We want to find the biaxial strain in the (110) plane at which GaAs (zinc blende) has a density of 5.03 g/cm³, give or take 0.01 g/cm³. To find it, we run GFN1-xTB calculations in tblite. The available settings are limited to -1.5, -0.75, 0, +0.75 and +1.5 %.

The first calculation is done at 0 %. It comes out at 4.99 g/cm³. Our current value is too low, and stretching a crystal usually lowers its density. The search therefore moves to -1.5 %, which gives 5.08 g/cm³. The last two runs, joined by a straight line, put the target at roughly -0.67 %. At -0.75 %, the closest setting to that, the result is 5.03 g/cm³. That is within the tolerance, so the search ends here.